Calculations with PBEsol in VASP are performed on one candidate at a time to find which of 12 crystals of space group Pmn2_1 has a minimum direct gap of 5.46 eV, within 0.20 eV.

Values of the volume per atom are available from earlier calculations for all candidates and are collected in the table below.

| candidate | volume per atom (Å³) |
|---|---|
| Li3PO4 | 9.647 |
| Li3SbO4 | 11.406 |
| Li3BiO4 | 11.909 |
| CdTeO4 | 14.669 |
| ZrSiO4 | 10.261 |
| AlHO2 | 6.990 |
| MgZn3S4 | 20.016 |
| GaBPN | 11.606 |
| ZnCdSe2 | 25.154 |
| LiAgH2 | 10.156 |
| Li3AsO4 | 10.500 |
| Li3TaO4 | 11.117 |

Earlier results indicate that, within crystals of space group Pmn2_1, the minimum direct gap mostly falls as the volume per atom rises: those with a larger volume per atom have a smaller minimum direct gap. The search was directed on this basis. The search is begun with ZnCdSe2, giving 0.73 eV. This result is too low, so a crystal with a smaller volume per atom is taken next: Li3BiO4, with a volume per atom of 11.909 Å³. It gives 1.35 eV. The result lies below the target. Accordingly, AlHO2, whose volume per atom of 6.990 Å³ is smaller, is calculated next and gives 6.03 eV. A straight line through the last two results places the target at a volume per atom of about 7.589 Å³. Of the remaining candidates, Li3PO4 comes nearest (9.647 Å³) and gives 6.06 eV. The value for Li3PO4 does not follow the rule of thumb and lies further from the target. Other factors besides the volume per atom must therefore play a role, and the search goes on. To lower the result, a crystal with a larger volume per atom is selected: Li3TaO4 (11.117 Å³). Its calculation yields 5.47 eV. This crystal is therefore the one that was sought, and the search was concluded after five runs.